In this example we had 12 crystals that contain silicon and wanted to find one with a minimum direct gap of 3.26 eV, within 0.20 eV. We calculated the minimum direct gap with PBE in CP2K, one candidate at a time. The formation energy of each candidate was already known from earlier calculations. We listed these values in the table below.

```
candidate           formation energy (eV/atom)
Si3Sn (Fmm2)                              0.21
ZrHfSiGeO8 (I-4m2)                       -2.81
YNbSiGeO8 (I-4m2)                        -2.54
TaInSi2O8 (I-4m2)                        -2.42
ZrSiGe2O8 (Pmmm)                         -2.06
SnSiO4 (Ima2)                            -1.83
MgHfZnSiO6 (R3)                          -2.63
SiGe2SnO8 (P3)                           -1.64
ZrSi4C5 (P3m1)                           -0.12
ZnSiO3 (Ibam)                            -2.19
Si3C2O10 (C2)                            -1.92
Cd2SiSnN4 (Pc)                           -0.08
```

Among crystals that contain silicon, a higher formation energy had mostly gone together with a smaller minimum direct gap in earlier results. This pattern helped us decide which candidate to try.

The first candidate was Si3C2O10, and its minimum direct gap came out as 5.99 eV.

The last value was too high, so we looked for a higher formation energy. With -0.12 eV/atom, ZrSi4C5 fit, and it gave 0.60 eV.

This was too low, so next we chose a crystal with a lower formation energy: SnSiO4, whose formation energy is -1.83 eV/atom. It gave 2.25 eV.

The results and the rule behind the search told us that the wanted crystal should have a formation energy between -1.92 eV/atom and -1.83 eV/atom. Since no candidate we had not yet tried lay in that range, we stopped there. Of the crystals we computed, SnSiO4 came closest, with a value of 2.25 eV.